Screening of crystals of space group P4mm by electronic permittivity

Using r2SCAN in the unnamed plane-wave code, the electronic permittivity of 8 crystals of space group P4mm is calculated one candidate at a time until one lies within 0.07 of 5.00. Values of the band gap for all candidates were available from earlier calculations and are collected below.

| candidate | band gap (eV) |
|---|---|
| MgTiO3 | 3.412 |
| SrTiO3 | 2.270 |
| CaTiO3 | 2.625 |
| PbZrO3 | 2.599 |
| Sr2Li2SeSF2 | 3.890 |
| Sr2Cu2SeSF2 | 1.895 |
| BaTiO3 | 2.224 |
| BaSrCu2S2F2 | 2.021 |

The choice is guided by earlier results for crystals of space group P4mm, in which a larger band gap mostly coincides with a lower electronic permittivity. A first calculation for Sr2Li2SeSF2 gives 3.65. Below the target, the search moves to a smaller band gap and takes CaTiO3 (2.625 eV). This gives 4.96. With a result inside the tolerance, this is the crystal sought, found after two runs.